For MoTeS (R3m), we look for the biaxial strain in the (0001) plane giving a mean nearest-neighbour distance of 2.525 Å, accepting results within 0.001 Å. The calculations use PBE+D3(BJ) in the unnamed plane-wave code. Runs are possible at -1.2, 0, +1.2 and +2.4 % and at no other setting.

Starting at 0 % gives a value of 2.516 Å. Because stretching a crystal usually moves its atoms apart and the current value is too low, the workflow selects +2.4 % as the next setting. It returns 2.534 Å. Drawing a straight line through the two most recent points suggests about +1.2 %. The closest setting that can be used is +1.2 %, yielding 2.525 Å. That is within the tolerance of the target value, and no further runs are needed.